Objective: identify which of 10 crystals that contain gallium has a band gap of 1.3 eV, within 0.1 eV. The band gap is calculated for one candidate at a time with LDA in Quantum ESPRESSO. Earlier calculations give the following values of formation energy for the candidates.

```
candidate	structure	formation energy (eV/atom)
Ga5As4P	I-4	-0.33
Al2Ga3As3P2	Cm	-0.41
La2GaInO6	P4/mmm	-2.77
GaN	zinc blende	-0.78
Sc3AlGaIn3N8	Cm	-1.05
Ga5InBi3As3	P3m1	-0.04
Ga2PN	P-4m2	-0.35
GaIn2AsN2	P3m1	-0.18
GaInAs2	P3m1	-0.23
ScGaIn4N6	P3m1	-0.57
```

Selection rule, valid for crystals that contain gallium: a higher formation energy mostly indicates a smaller band gap, according to earlier results.

Candidate 1: GaInAs2. Calculated band gap: 0.0 eV. Since the value falls short of the target, the search moves to a lower formation energy. Sc3AlGaIn3N8, at -1.05 eV/atom, gives 1.3 eV. The value lies within the tolerance around the target of 1.3 eV, so this crystal is the one sought.